The question is at which pressure the density of VMnSbAs (P3m1) comes to 7.53 g/cm³, within 0.02 g/cm³. It was answered by calculations with PBEsol using VASP. Calculations can be performed only at the following settings: 0, 2, 4 and 6 GPa.

The search was begun at 0 GPa, where 7.39 g/cm³ was obtained. The result up to this point was too low. This, together with the fact that pressure raises the density, led to 2 GPa being calculated next, and 7.53 g/cm³ was obtained. With this, the target was reached to within the tolerance after two runs in total.